# Finding the pressure that gives NiSi2 (Fm-3m) a set volume per atom

We want to find the pressure at which the volume per atom of NiSi2 (Fm-3m) reaches 12.67 Å³, within 0.05 Å³. We answer this with calculations using PBE in the unnamed plane-wave code. Only the following settings are possible for the runs: -2, -1, 0, 0.3, 0.7, 1.5, 3, 5, 7.5 and 10 GPa.

The first run is at 0 GPa. It gives 13.45 Å³. The value so far is too high. We know that pressure lowers the volume per atom. So the next run used 0.3 GPa. It gave 13.42 Å³. A linear estimate from the last two runs gives about 7.80 GPa. The closest setting we have is 7.5 GPa. The run there gives 12.84 Å³. From the last two runs, a straight line puts the target near 9.61 GPa. We use 10 GPa, which is nearest. This gives 12.67 Å³. This is within the tolerance, and the search is finished.